Using SevenNet 0.13.0 at the SevenNet-0 level, we search for the shear strain between [110] and [001] at which the mean nearest-neighbour distance of CdP2 (I4_122) equals 2.3614 Å within 0.0006 Å. Calculations could be carried out only at 0, +1.5, +3 and +4.5 %.

An initial calculation at 0 % yields 2.3648 Å.

A result that is too high at the outermost setting leaves only one direction open. The subsequent run therefore used +1.5 %, for which the value was 2.3610 Å. This value lies within the tolerance, and the search therefore ends after two runs.